AlNi (CsCl type): finding the shear strain between [110] and [001] that gives a chosen mean nearest-neighbour distance

Goal: find the shear strain between [110] and [001] at which AlNi (CsCl type) has a mean nearest-neighbour distance of 2.4638 Å (±0.0030 Å). All runs used PBEsol in GPAW. Runs are only available at 0, +1.5, +3 and +4.5 %.

Starting at 0 %: 2.4817 Å. The value from the first run, at the edge of the available settings, is too high. That leaves one direction only, and +1.5 % gives 2.4642 Å. This is within the tolerance, and the search is done.